### Selecting a crystal by Young's modulus from a set of crystals of two elements

Consider 14 crystals of two elements. Using r2SCAN in VASP 6.6.1, we calculate the Young's modulus candidate by candidate until one reaches 144.91 GPa within 20.00 GPa.

For each candidate, the volume per atom has been calculated before, and we gather these values in the table below.

| candidate | structure | volume per atom (Å³) |
|---|---|---|
| Si3Ge | P3m1 | 20.7 |
| HgSe | zinc blende | 29.7 |
| PtS | rock salt | 15.8 |
| SiO2 | Pbcn | 7.7 |
| NbMo | CsCl type | 16.9 |
| ScPt3 | Cu3Au type | 15.8 |
| Pd3Ir | Cu3Au type | 14.7 |
| WN | WC type | 10.2 |
| ScIr3 | Cu3Au type | 15.1 |
| Rb2Se | antifluorite | 43.5 |
| Si3C | P-4m2 | 14.7 |
| SiC | P6_3mc | 10.3 |
| TaS4 | P4/mcc | 18.8 |
| OsRe7 | P-6m2 | 14.6 |

Earlier results for crystals of two elements show that volume per atom and Young's modulus mostly move in opposite directions, so that a larger volume per atom tends to go with a smaller value of Young's modulus. We use this to guide the choice among the candidates.

The first candidate is ScIr3, and its Young's modulus comes out as 321.27 GPa.

Since the result is too high, we choose Si3Ge, whose volume per atom of 20.7 Å³ is larger. The calculation gives 159.69 GPa.

We have therefore found the crystal we were looking for, after two runs in total.